### Search among crystals that contain indium for a target band gap

Using PBEsol+D3(BJ) in SIESTA 5.4.2, we searched among 13 crystals that contain indium for one whose band gap is 1.33 eV, allowing a deviation of 0.07 eV, and calculated the candidates one by one. The mean atomic mass of every candidate is already known and is listed in the table below.

```json
[
  {"candidate": "Al3In2Sb2As3", "structure": "Cm", "mean atomic mass (u)": 77.9},
  {"candidate": "AlIn2As2P", "structure": "Imm2", "mean atomic mass (u)": 72.9},
  {"candidate": "In2Ge2O7", "structure": "C2/m", "mean atomic mass (u)": 44.3},
  {"candidate": "AlGaInP3", "structure": "Cm", "mean atomic mass (u)": 50.7},
  {"candidate": "AlInP2", "structure": "P-4m2", "mean atomic mass (u)": 50.9},
  {"candidate": "In4Sb2AsP", "structure": "Pm", "mean atomic mass (u)": 101.1},
  {"candidate": "Ga2InP3", "structure": "Imm2", "mean atomic mass (u)": 57.9},
  {"candidate": "InTe", "structure": "R3m", "mean atomic mass (u)": 121.2},
  {"candidate": "AlIn4Sb2P3", "structure": "Cm", "mean atomic mass (u)": 82.3},
  {"candidate": "In2SeS", "structure": "P-3m1", "mean atomic mass (u)": 85.2},
  {"candidate": "AlIn2P3", "structure": "P3m1", "mean atomic mass (u)": 58.3},
  {"candidate": "AlInO3", "structure": "P6_3/mmc", "mean atomic mass (u)": 38.0},
  {"candidate": "AlInP2", "structure": "R3m", "mean atomic mass (u)": 50.9}
]
```

For crystals that contain indium, previous results indicate that the band gap tends to be smaller where the mean atomic mass is higher, and the choice of the next candidate followed this trend. Our starting point was AlIn2As2P, for which the calculation gave 0.68 eV. That was lower than wanted, so the search continued with AlInP2 (P-4m2), which has a lower mean atomic mass at 50.9 u. Its result was 1.48 eV. A straight line through the last two results puts the target at a mean atomic mass of about 55.0 u. Of the remaining candidates, Ga2InP3 comes nearest with 57.9 u, and it gave 1.43 eV. With the value above the target, we moved to AlIn2P3, whose mean atomic mass of 58.3 u is higher, and found 1.34 eV. The search therefore stopped with this crystal as the one being looked for.